I want the biaxial strain in the (001) plane at which MgZn4CdO6 (P2/m) has an in-plane stress of 2.244 GPa, to within 0.500 GPa. To find it, I run r2SCAN calculations in VASP. For the calculations, I am limited to -1.6, -0.8, +0.8 and +1.6 %.

I start at -0.8 %, which gives -2.862 GPa. With the value too low, I use the fact that more stretching needs more tensile stress and pick +0.8 % next. This gives 2.411 GPa. This satisfies the tolerance, so no further run is needed.